The task: find the share of As replaced by Sb at which AlAs (zinc blende) has a density of 3.688 g/cm³, within 0.030 g/cm³. We use PET-OMAD-S in UPET for each run. Keep the available settings in mind. They are 0, 25, 50, 75 and 100 %, and nothing in between.

The first try is at 50 %, and it gives 4.016 g/cm³.

That is too high. One run does not tell us which way to go, so we try a second setting, 100 %. It gives 4.236 g/cm³.

We moved away from the target, so we go the other way. At 25 % we get 3.869 g/cm³.

We moved in the right direction but fell short. So we go on to 0 %. It gives 3.695 g/cm³.

This is close enough to the target of 3.688 g/cm³, and we stop after four runs.